Aim: among 12 elemental crystals, find one with an elastic constant C11 of 166.11 GPa, within 10.00 GPa. Candidates are calculated one by one with PBEsol in GPAW.

Values of mean nearest-neighbour distance for the candidates come from earlier calculations and are given below.

```
candidate      mean nearest-neighbour distance (Å)
Al (hcp)                                    2.8325
Na (I4/mmm)                                 3.6122
Hg (I4/mmm)                                 3.1543
Ru (fcc)                                    2.6639
Si (P6_3/mmc)                               2.3518
Tl (hcp)                                    3.3674
Cd (I4/mmm)                                 2.8921
Pd (hcp)                                    2.7219
Sb (Pm-3m)                                  3.0613
Ni (hcp)                                    2.4495
Mg (bcc)                                    3.0781
Pb (fcc)                                    3.4822
```

Among elemental crystals, a larger mean nearest-neighbour distance has mostly gone with a lower elastic constant C11 in earlier results. The search uses this as a guide, within elemental crystals. For Ni, the first candidate, the elastic constant C11 is 385.99 GPa. Above the target, so the search moves to a larger mean nearest-neighbour distance. Sb, with 3.0613 Å, gives 159.36 GPa. That result meets the target of 166.11 GPa, and the search stops after two runs.